Calculations with PBEsol in Quantum ESPRESSO are used to determine the biaxial strain in the (010) plane at which the mean nearest-neighbour distance of AgMo (Cmmm) equals 2.622 Å, within 0.002 Å. Calculations can be carried out at the following settings only: -2.4, -1.2, 0, +1.2 and +2.4 %.

First, the calculation is carried out at 0 %. The result is 2.638 Å. This is too high, and from a single run the direction of the next step cannot be known. A second run is therefore made at -2.4 %, giving 2.652 Å. If the last two points are joined by a straight line, the target is met at roughly +2.7 %. At +2.4 %, the nearest setting that can be used, the result is 2.621 Å. The result agrees with the target within the tolerance, so the search is stopped after three runs.